At what thickness of a hydrogen-capped film with (110) faces does the minimum direct gap of Si (diamond) come to 0.779 eV, within 0.040 eV? Calculations with PBEsol in VASP provide the answer. All structures had first been relaxed using PBE. Only a fixed set of settings could be run, namely 3.9, 7.7, 11.6 and 15.5 Å.

I began at 3.9 Å, which gave 2.051 eV.

At the extreme setting used first, the result came out too high. This left settings on one side only, and the following run, at 7.7 Å, gave 1.124 eV.

Since the value moved toward the target but fell short, I went further, to 11.6 Å, and obtained 0.878 eV.

The change was in the right direction but too small. A run at 15.5 Å gave 0.781 eV.

This falls within the tolerance, and the search was complete.